Calculations with PET-OMat-S in UPET were used to find the biaxial strain in the (010) plane giving TaVO5 (P2_1/m) an in-plane stress of 3.587 GPa, within 0.800 GPa. Runs were possible only at the following settings: -3, -1.5, +1.5 and +3 %.

The first run, at -1.5 %, gave -3.862 GPa. So far the value had been too low. It is known that more stretching needs more tensile stress. On that basis +1.5 % was chosen next, and it gave 3.275 GPa. The result fell within the tolerance, and no further runs were needed.